The task is to find, among 12 crystals that contain silicon, a crystal with a shear modulus of 58.48 GPa, within 3.00 GPa. Candidates are calculated one at a time with rigid-ion Morse in LAMMPS 22 Jul 2025. For each candidate, the mean nearest-neighbour distance from previous calculations is given in the table below.

| candidate | mean nearest-neighbour distance (Å) |
|---|---|
| SnSiO4 (F-43m) | 1.662 |
| MgZnSiO4 (C2/m) | 1.744 |
| ZnSiO3 (R-3) | 1.752 |
| TiSiO4 (F-43m) | 1.639 |
| MgSiO3 (R3c) | 1.804 |
| Zn4Si2GeSnO12 (R3) | 1.818 |
| Mg2Zn2SiSnO8 (Imm2) | 1.844 |
| TiSiSn2O8 (Immm) | 1.892 |
| SiGe2SnO8 (Imm2) | 1.871 |
| Sr2SiGeO6 (Pmma) | 2.031 |
| MgZn3Si2Sn2O12 (R3) | 1.893 |
| MgZnSiO4 (Cm) | 1.715 |

Among crystals that contain silicon, those with a larger mean nearest-neighbour distance have mostly had a higher shear modulus in earlier results, and the search uses this as a guide. First, MgZnSiO4 (Cm) is calculated. Its shear modulus is 30.32 GPa. With the result too low, the search turns to a larger mean nearest-neighbour distance. Zn4Si2GeSnO12, with 1.818 Å, gives 57.95 GPa. This lies inside the tolerance, which identifies this crystal as the one sought.